Searching crystals that contain germanium for a target density

Which of 11 crystals that contain germanium has a density of 6.066 g/cm³, within 0.100 g/cm³? The density is calculated with PBEsol in SIESTA 5.4.2, one candidate at a time. Already available for each candidate is its mean atomic mass, as follows.

```
candidate   structure  mean atomic mass (u)
Si7Ge2Sn7        P3m1                  73.3
La2PtGeO6         R-3                  64.2
ZrTi3Si3Ge         Pm                  49.0
ZrGe        rock salt                  81.9
GeSn2C             Cm                  80.5
GeSn            I-4m2                  95.7
Si3GeO8           R3m                  23.7
Si3GeC2         I-4m2                  30.2
Mg2GeSe3        P-3m1                  59.7
MgGeO3             Cm                  29.0
Si6GeSn         P-42m                  45.0
```

Earlier results for crystals that contain germanium show that those with a higher mean atomic mass mostly have a higher density, and this guides the choice. The search starts with Mg2GeSe3, which gives 4.598 g/cm³. That lies below the target. Choosing a higher mean atomic mass leads to ZrGe, at 81.9 u, which gives 6.796 g/cm³. By a straight line through the last two results, the target lies at a mean atomic mass of roughly 74.5 u. Next is Si7Ge2Sn7 (73.3 u), with a result of 4.571 g/cm³. A linear estimate puts the target near a mean atomic mass of 79.1 u, so GeSn2C, the nearest remaining at 80.5 u, comes next. The result is 6.076 g/cm³. This crystal meets the target within the tolerance, which ends the search.